**YNi2B2C (I4/mmm): biaxial strain in the (001) plane required for a target density**

The aim is the biaxial strain in the (001) plane that brings the density of YNi2B2C (I4/mmm) to 6.23 g/cm³, within 0.01 g/cm³. Calculations with PBE in VASP answer this. Computations were restricted to -3, -2, -1 and 0 %.

At 0 %, the first run yields 6.10 g/cm³. The current value is too low, and stretching a crystal usually lowers its density. Accordingly, −1 % is tried next and yields 6.16 g/cm³. A linear estimate from the last two runs puts the target at about −2.2 %. The nearest setting available is −2 %, which gives 6.23 g/cm³. This meets the target within tolerance, which ends the search.